This section determines, by GFN1-xTB calculations in tblite, the biaxial strain in the (0001) plane for which the volume per atom of C (R-3m) is 8.53 Å³, within 0.02 Å³. Calculations can be carried out only at the following settings: -3, -2, -1 and 0 %.

At 0 %, the first run yields 8.70 Å³. At this stage the result was too high. It is known that stretching a crystal usually gives it more volume. Accordingly, the search moved to −2 %, where the calculated value was 8.38 Å³. A straight line through the last two runs reaches the target at about −1.1 %. The nearest available setting, −1 %, gives 8.54 Å³. As this is within the tolerance of the target value, no further runs were made. The search required three runs.